At what pressure does the lattice parameter a of Pd4SiGe (Pmmn) reach 4.4190 Å, within 0.0030 Å? Calculations with MACE-MPA-0 in MACE 0.3.16 answer this. Calculations can be run at 0, 2, 4 and 6 GPa and at no other settings.

Starting at 6 GPa gives a value of 4.3505 Å. The last result was too low. The choice of the next setting follows from the fact that pressure usually shortens the lattice parameters. That setting is 4 GPa. It yields 4.3717 Å. A straight line through the last two runs reaches the target at about −0.5 GPa. The nearest available setting is 0 GPa. It gives 4.4200 Å. The result meets the target within the tolerance. No further runs are needed.

Runs, in the order performed:

| pressure (GPa) | a (Å) |
|---|---|
| 6 | 4.3505 |
| 4 | 4.3717 |
| 0 | 4.4200 |